Using PBE in VASP 6.6.1, we vary the biaxial strain in the (100) plane for HfTiWMoO8 (Pmmm) until its density comes to 7.346 g/cm³, within 0.010 g/cm³. Runs are possible only at the following settings: -2, -1, 0, +1 and +2 %.

We start at -2 % and obtain 7.576 g/cm³. So far the result is too high, and stretching a crystal usually lowers its density. That points to -1 % as the next setting. It gives 7.564 g/cm³. The step helped but did not go far enough. At 0 %, further along, the result is 7.491 g/cm³. A straight line through the last two runs reaches the target at about +2.0 %. The nearest available setting is +2 %, which gives 7.340 g/cm³. The result lies within the tolerance, and the search is done after four runs.